# The minimum direct gap of PtSe2 (single layer) and the biaxial strain in its plane needed to hit the target

To see where the minimum direct gap of PtSe2 (single layer) comes to 1.680 eV within 0.020 eV, I varied the biaxial strain in its plane and calculated each case with r2SCAN in GPAW. I can't choose the setting freely. The runs can be done at 0, +1.2, +2.4 and +4.8 % and at no other values.

At +4.8 %, the first result was 1.318 eV. The value from my first run was too low, and that run had used the last setting available in that direction. That left one side only, so I tried +2.4 % and got 1.553 eV.

The last two runs, joined by a straight line, point to about +1.1 %. I went with +1.2 %, the closest I could do, which gave 1.679 eV. Close enough to the target, so I stopped here.

Listed in the order I made them, these are all the runs mentioned above.

| strain (%) | minimum direct gap (eV) |
|---|---|
| 4.8 | 1.318 |
| 2.4 | 1.553 |
| 1.2 | 1.679 |